**Volume per atom of SiS2 (I-42d) as a function of strain along [100] under uniaxial stress**

At what strain along [100] under uniaxial stress does SiS2 (I-42d) have a volume per atom of 21.07 Å³, within 0.03 Å³? Calculations with PBEsol in the unnamed plane-wave code answer this. Calculations are available only at the following settings: -4.5, -3, -1.5 and 0 %.

The first run, at -1.5 %, gives 21.50 Å³.

So far the result is too high, and stretching a crystal usually gives it more volume. The search therefore moves to -4.5 %, which gives 21.07 Å³.

With that, the result lies within the tolerance, and the search stops after two runs.